### Tuning the density of NbSe2F (Amm2) by pressure

This search aimed to find the pressure that brings the density of NbSe2F (Amm2) to 4.574 g/cm³, within 0.030 g/cm³. All runs used MACE-MPA-0 in MACE. The possible settings were 0, 2, 4 and 6 GPa, and runs were restricted to these.

The first run, at 0 GPa, gave 4.049 g/cm³. Because pressure raises the density and the last result was too low, the next setting followed directly: 2 GPa. Its run gave 4.247 g/cm³. From a linear estimate through the last two runs, the target lay at about 5.3 GPa. We ran the nearest available setting, 6 GPa, and got 4.583 g/cm³. This was within the tolerance, so the search ended after three runs.